**Finding the share of Ag replaced by Hg that gives AgCl (rock salt) a chosen lattice parameter a**

This section looks for the share of Ag replaced by Hg that gives AgCl (rock salt) a lattice parameter a of 5.607 Å, allowing a tolerance of 0.006 Å. The calculations were carried out with PBE in VASP 6.6.1. Because the available runs cover just 0, 6.25, 12.5 and 25 %, the question can only be answered to the resolution of these settings.

Starting at 6.25 % gives a value of 5.636 Å. This is too high. One result is not enough to tell which way to move, so a second run was done at 25 %, and it gives 5.723 Å. The value moved away from the target, so 0 %, on the opposite side, was tried next and gives 5.606 Å. This is close enough to 5.607 Å to meet the tolerance, and so the search ended. Interpolation between the runs places exactly 5.607 Å at about 0.21 %.